Runs with PBEsol in the unnamed plane-wave code search for the biaxial strain in the (0001) plane that brings the maximum atomic spin moment of CoRu3Mo3 (R3m) to 0.728 μB, within 0.009 μB. The available settings are -1.5, 0, +1.5 and +3 %, and nothing in between can be run.

Starting at 0 % yields 0.795 μB. The value exceeds the target. To find the direction, a second run is made at -1.5 %. Result: 0.733 μB. That is within the tolerance of the target, so the search ends.